The aim is to find which of 13 elemental crystals has a bulk modulus of 52.74 GPa within 9.00 GPa. Calculations with EAM in LAMMPS 22 Jul 2025 treat the candidates one after the other.

The table below gives the mean nearest-neighbour distance of every candidate from earlier calculations.

| candidate | mean nearest-neighbour distance (Å) |
|---|---|
| Co (fcc) | 2.51 |
| Ta (bcc) | 2.86 |
| Ag (hcp) | 2.88 |
| Mg (P6_3/mmc) | 3.18 |
| Mg (bcc) | 3.11 |
| Pd (hcp) | 2.74 |
| Pd (fcc) | 2.75 |
| Ti (bcc) | 2.85 |
| Pt (R-3m) | 2.77 |
| Pd (P6_3/mmc) | 2.74 |
| Au (hcp) | 2.88 |
| Ag (fcc) | 2.89 |
| Re (fcc) | 2.76 |

The choice of candidates follows a trend seen in earlier results for elemental crystals. In these, a larger mean nearest-neighbour distance usually comes with a lower bulk modulus.

We start with Pd (fcc) and obtain a bulk modulus of 194.71 GPa. Since the result is too high, the next candidate has a larger mean nearest-neighbour distance. Mg (bcc) (3.11 Å) gives 57.21 GPa. This crystal fulfils the criterion, which concludes the search.